Identifying a crystal with a set minimum direct gap among crystals that contain iodine

One at a time, 17 crystals that contain iodine are calculated with GFN1-xTB in tblite 0.8.0 until one gives a minimum direct gap of 3.263 eV within 0.060 eV.

The table below lists the volume per atom of each candidate, known from earlier calculations.

```
candidate	volume per atom (Å³)
Ag2ICl (R-3m)	25.213
Ag5I4F (I4/mmm)	28.067
Ag2IBr (C2/m)	27.059
CuAgHgI4 (P222)	36.300
AgI (CsCl type)	27.016
Cu2IBr (Pmc2_1)	27.165
Cu2HgI4 (P-42m)	34.030
Cu3IBr2 (P-3m1)	21.495
Ag2IBr (P4/nmm)	27.117
Ag2HgI4 (P-42m)	38.442
NaAg4I5 (C2/m)	29.204
Cu2ICl (R-3m)	20.520
AgI (zinc blende)	35.967
Cu5AgI6 (Pm)	30.636
CuAg3I4 (R-3m)	27.703
CuI (wurtzite)	29.722
Cu2ICl (Pmc2_1)	25.083
```

Within crystals that contain iodine, previous results link a larger volume per atom mostly to a larger minimum direct gap. The next candidate is chosen with this in mind. The first candidate, Ag5I4F, gives a minimum direct gap of 1.653 eV. Next is CuAgHgI4, whose volume per atom of 36.300 Å³ is larger. Its result is 2.944 eV. A straight line through the last two results puts the target at a volume per atom of about 38.334 Å³. Closest among those left is Ag2HgI4 (38.442 Å³), which gives 3.243 eV. The result matches the target of 3.263 eV, so this crystal is the one sought.